We want to find the biaxial strain in the (100) plane at which Ti2TaVS8 (Cmm2) has a mean nearest-neighbour distance of 2.3450 Å, give or take 0.0007 Å. To get there we run PBEsol calculations in VASP 6.6.1. Keep in mind that runs are possible only at 0, +0.5, +1 and +1.5 %, and at no other setting.

Starting at 0 %, we get 2.3307 Å. The result is too low. It helps to recall that stretching a crystal usually moves its atoms apart. Following that, we try +1 %, which gives 2.3408 Å.

If we draw a straight line through the last two points, it hits the target near +1.42 %. So we run at +1.5 %, the closest available setting, and get 2.3451 Å. That is within the tolerance of the target, so the search ends here.

The table below lists every run from this section, in the order we ran them.

| strain (%) | mean nearest-neighbour distance (Å) |
|---|---|
| 0 | 2.3307 |
| 1 | 2.3408 |
| 1.5 | 2.3451 |